In this example we wanted to know at which number of layers the minimum direct gap of MoS2 (R3m) reached 1.787 eV, within 0.020 eV. We answered this with LDA calculations in FLEUR MaX-R8.1. All structures had been relaxed with PBE+D3(BJ) before we ran the calculations described here. We restricted ourselves to 1, 2, 3 and 5 layers, because no calculations could be carried out at any other setting.

At 5 layers, the first calculation gave 1.446 eV.

We had started at one end of the range, and the result there was already too low. Because no setting lay further out on that side, the search could only continue in the other direction. The next run used 2 layers and returned 1.695 eV.

That step was in the right direction but too short, so we continued to 1 layer. It gave 1.783 eV.

That result fell within the tolerance of the target, and we ended the search after three runs.